The question here is which biaxial strain in the (001) plane sets the volume per atom of HfTiTa2Si8 (Pm) to 14.38 Å³, within 0.03 Å³, and we answer it with PET-OMAD-S calculations in UPET 0.3.1. Only the settings -3.6, -2.4, -1.2 and 0 % are open to calculation.

Our first run uses 0 % and returns 14.72 Å³. So far the result is too high, and stretching a crystal usually gives it more volume. The search therefore continues with -2.4 % and obtains 14.36 Å³. The result meets the target within the tolerance, and the search stops after two runs. Between the runs, the value of exactly 14.38 Å³ corresponds to about -2.27 %.